At which share of Se replaced by Te does the mean nearest-neighbour distance of GaIn5Se6 (single layer) reach 2.751 Å, within 0.008 Å? Calculations with PBEsol in VASP 6.6.1 are used to find it. Only the settings 0, 33.3, 66.7, 83.3 and 100 % are available for runs.

The first run, at 83.3 %, gives 2.721 Å. Since one run cannot show the direction, and the value is below the target, the next run is at 66.7 %. It yields 2.680 Å. From the last two runs, a linear estimate gives roughly 95 %. The closest setting that can be used is 100 %. It yields 2.747 Å. This matches the target within tolerance. Three runs in total.